The question is which share of Hf replaced by Zr brings the lattice parameter a of Hf3CN2 (P2_1/m) to 5.6619 Å, within 0.0050 Å. Each run uses r2SCAN in VASP 6.6.1. Available settings for runs: 0, 33.3, 50, 83.3 and 100 %, and none in between.

The search starts at 50 % and gets 5.6322 Å. One run cannot tell which way raises the value. A run at 0 % gives 5.5841 Å. A linear estimate from the last two runs puts the target near 81 %. The closest setting, 83.3 %, yields 5.6636 Å. This is within tolerance of the target, 5.6619 Å, and the search ends after three runs.